Finding the pressure that sets the band gap of InAlN2 (P3m1)

Here the pressure is varied until the band gap of InAlN2 (P3m1) lies within 0.02 eV of 2.15 eV. Every run uses G0W0@PBE and the program VASP. All geometries were taken from earlier relaxations with PBEsol. Runs are available at 0, 5, 10, 15 and 20 GPa only, so the answer must be sought among these settings.

Starting at 0 GPa, the result is 1.90 eV.
With the first run made at a limit of the range and its value too low, settings on only one side are left for consideration. 10 GPa is selected next. The result is 2.14 eV.
This is within the tolerance, so the search stops here.